### Search over pressure for a target lattice parameter a of GaInN2 (P3m1)

Goal: a lattice parameter a of 3.307 Å (tolerance 0.003 Å) for GaInN2 (P3m1), by adjusting the pressure. Method: PET-MAD-S 1.6 in UPET 0.3.1. The available settings are limited to 0, 2, 4, 6 and 8 GPa, and I have no runs at any other value.

The first run, at 2 GPa, gave 3.346 Å. At this point the result is too high. I know that pressure usually shortens the lattice parameters, so the next setting to try is 6 GPa. It gave 3.319 Å. From a straight line through the last two runs I expected the target near 7.8 GPa. The run at 8 GPa, the nearest setting, gave 3.306 Å. The result lies within the tolerance of the target, so no further runs are needed.